We want the strain along [001] under uniaxial stress at which Ga5InN6 (Cm) has a mean nearest-neighbour distance of 1.962 Å. A deviation of up to 0.001 Å is acceptable. The calculations use PBEsol in VASP. Only the settings 0, +1, +2 and +3 % are open to us.

The search starts at 0 %, which gives 1.955 Å. So far the value is too low. We know that stretching a crystal usually moves its atoms apart. The search therefore moves to +2 %. The result is 1.962 Å. This meets the target within the tolerance. The search took two runs.